**Finding the biaxial strain in the (10-10) plane that gives AlInO3 (R3m) a set mean nearest-neighbour distance**

At which biaxial strain in the (10-10) plane does AlInO3 (R3m) reach a mean nearest-neighbour distance of 1.956 Å, within 0.001 Å? PBE calculations in VASP 6.6.1 answer this. The available settings are -2.25, -1.5, -0.75 and 0 %, and no others.

The run at -0.75 % comes out at 1.949 Å. The current value is too low. As stretching a crystal usually moves its atoms apart, 0 % is the setting to try next. It gives 1.957 Å. This lies within the tolerance. Done after two runs.